# Biaxial strain in the (001) plane as a route to a target in-plane stress in VCrNi8 (P4/m)

The question here is the biaxial strain in the (001) plane at which VCrNi8 (P4/m) attains an in-plane stress of -4.97 GPa, within 0.80 GPa, and it is answered by calculations with r2SCAN in the unnamed code. Runs could be performed at -2.4, -1.2, +1.2 and +2.4 % and at no other settings.

At +2.4 %, the first run yields 5.15 GPa. Here the value was too high, and more stretching needs more tensile stress. The next setting chosen on that basis was +1.2 %, giving 2.87 GPa. By a linear estimate from the last two runs, the target lies at about -2.9 %. At -2.4 %, the nearest setting available, the value is -7.41 GPa. Drawing a straight line through the last two results puts the target near -1.5 %, so the next run is at -1.2 %, the closest setting available. It gives -3.43 GPa. Although the results for -2.4 % and -1.2 % enclose the target of -4.97 GPa, neither lies within the tolerance, and no setting between them is available. The nearer one, -1.2 %, gives -3.43 GPa. Interpolating linearly suggests a setting of about -1.7 %.